Finding a target Young's modulus among crystals that contain palladium

The question was which of 12 crystals that contain palladium had a Young's modulus of 102 GPa, within 3 GPa. We calculated the Young's modulus one candidate at a time, with SevenNet-l3i5 in SevenNet 0.13.0.

The volume per atom of every candidate was already known from earlier calculations. Here they are.

```
candidate      structure  volume per atom (Å³)
Ni7PdPtRu3          Pmmm                12.513
In5Ni6Pd            Imm2                17.049
PdPtSi2           P2_1/m                15.326
Ti2NiPd3Ge3         Amm2                15.429
NiPdGe             P-62m                13.857
NiPd2PtSi4            Pm                14.492
Pd3Ru         Cu3Au type                14.998
Co4Pd               Cmcm                12.080
Ho2ZnPd           P4/mmm                21.984
Pd4Si3Ge              Pm                15.534
Zr3Cu2Pd2Si2        Amm2                16.385
Ni2Pd              P-6m2                12.547
```

We relied on a trend seen in crystals that contain palladium. Where the volume per atom was larger, the Young's modulus was mostly lower. The next candidate was picked on that basis.

First came Ni7PdPtRu3. Its Young's modulus was 205 GPa. That was too high. So a crystal with a larger volume per atom came next: In5Ni6Pd, with 17.049 Å³. It gave 100 GPa. This was the crystal we were looking for. The search stopped.